## Finding the biaxial strain in the (001) plane that gives TaNbN2 (Imm2) the wanted volume per atom

Using PBEsol in VASP 6.6.1, we looked for the biaxial strain in the (001) plane at which the volume per atom of TaNbN2 (Imm2) comes to 10.18 Å³, allowing a deviation of 0.02 Å³. The available runs are restricted to -3, -2, -1 and 0 %, and intermediate settings were not computed.

A first calculation at 0 % yields 10.66 Å³. It is known that stretching a crystal usually gives it more volume. As the value so far is too high, the search turned to −2 %, where the result was 10.33 Å³.

The last two runs, joined by a straight line, suggest roughly −2.9 %, and the nearest setting we could use, −3 %, yields 10.18 Å³. This lies within the tolerance around the target of 10.18 Å³, so the search ends after three runs.